Lattice parameter c of FeCoNiPt (Pmmm) as a function of pressure

At which pressure does the lattice parameter c of FeCoNiPt (Pmmm) reach 3.711 Å, within 0.002 Å? We answer this with calculations using MACE-MPA-0 in MACE 0.3.16. For this question, the set of allowed settings is fixed: 0, 1.5, 3, 4.5 and 6 GPa.

The first run, at 0 GPa, gives 3.743 Å. The next run uses 3 GPa and gives 3.727 Å. This choice follows from two facts: the value so far is too high, and pressure usually shortens the lattice parameters. The linear estimate from the last two runs is about 6.0 GPa. At 6 GPa, the nearest available setting, the result is 3.712 Å. This lies within the tolerance around the target, and the search is complete after three runs.